## Searching films that contain aluminium for a given ionisation energy

Our goal is to find, among 10 films that contain aluminium, a crystal with an ionisation energy of 6.629 eV, to within 0.080 eV. The ionisation energy is calculated with PBE in SIESTA, one candidate at a time. The geometry of each crystal comes from an earlier relaxation with PBEsol. From earlier calculations, we already know the band gap of each candidate:

```
candidate	crystal structure	film	band gap (eV)
Al3SbAs2(11-20)	P3m1	4.1 Å	1.79
AlFeF5(100)	Immm	3.6 Å	0.54
AlInCdO4(11-20)	R3m	8.3 Å	1.27
AlGaIn3As5(11-20)	R3m	6.3 Å	0.42
AlAuO2(11-20)	R-3m	4.3 Å	0.86
YScAlN3(11-20)	P3m1	6.4 Å	1.38
ScAlO3(11-20)	R3c	7.6 Å	3.74
AlGaSbAs(11-20)	–	8 Å, Sb at the surface	0.53
Al2O3(001)	C2/m	5.5 Å	3.11
AlGaAsN(11-20)	P3m1	7.1 Å	0.60
```

We can use a trend from earlier results: among films that contain aluminium, the band gap and the ionisation energy mostly rise together. So when the ionisation energy should be higher, we pick a candidate whose band gap is larger. Our first choice is AlInCdO4(11-20), and we get 5.747 eV. This is below the target. The next crystal is Al2O3(001), whose band gap of 3.11 eV is larger. It gives 6.641 eV. This is the one, so we stop the search here.